## Picking out a crystal of wanted shear modulus from crystals of space group P4/mmm that contain molybdenum

The goal is a shear modulus of 59.5 GPa, within 3.0 GPa, among 12 crystals of space group P4/mmm that contain molybdenum. Each candidate is calculated in turn, using PET-MAD-S 1.6 in UPET 0.3.1.

From earlier calculations, the volume per atom of every candidate is already known:

```
candidate  volume per atom (Å³)
W3MoSe12                 29.252
TaMoC2                   10.736
NbMo5                    16.114
Ti2RuMo                  15.210
MoTeO6                   13.597
Na2TiMoO6                11.463
Nb2RuMo                  16.339
WMoO6                    13.645
Ba2TiMoO6                12.959
TiRu2Mo                  14.602
Al5AgWMo                 15.314
MoTe2O9                  13.623
```

For crystals of space group P4/mmm that contain molybdenum, earlier results mostly pair a larger volume per atom with a lower shear modulus. Candidates are picked with this in mind.

For MoTe2O9, the first candidate, the result is 128.9 GPa. Above target, so we choose a larger volume per atom. Nb2RuMo (16.339 Å³) gives 80.7 GPa. With the result too high, we turn to W3MoSe12, which has a larger volume per atom (29.252 Å³). Result: 23.9 GPa. After three runs, no untried candidate has a volume per atom between 16.339 Å³ and 29.252 Å³, which is the range where the results and the search rule place the wanted crystal. Closest was Nb2RuMo, with 80.7 GPa.